The task was to find the biaxial strain in the (001) plane at which the minimum direct gap of Ga2O3 (C2/m) reached 3.043 eV, within 0.020 eV. This was determined with r2SCAN calculations in the unnamed plane-wave code. Runs were possible only at -3, -2, -1 and 0 %.

A first calculation at -2 % returned 3.301 eV. Too high. A further run at -1 % was made to establish the direction and returned 3.189 eV. The last two runs, joined by a straight line, indicated about +0.3 %. At 0 %, the closest available, the result was 3.052 eV. The result met the target of 3.043 eV within the tolerance, so no further runs were made.